### Setting the uniaxial stress of Pt2SiGe (Pmc2_1) through the strain along [010] under uniaxial stress

The aim here is to find the strain along [010] under uniaxial stress at which Pt2SiGe (Pmc2_1) has a uniaxial stress of −1.19 GPa, within 0.20 GPa, using PBEsol calculations in CP2K 2026.2. Runs are possible at -1.5, -0.75, +0.75 and +1.5 % and at no other setting.

The search begins with a run at +0.75 %. The result is 1.22 GPa.

At this point the result is too high. It is known that more stretching needs more tensile stress, so the search moves to −1.5 %, obtaining −2.52 GPa.

Drawing a straight line through the two most recent points suggests about −0.70 %. The closest setting that can be used is −0.75 %, yielding −1.24 GPa.

As this falls within the tolerance, the search is complete after three runs.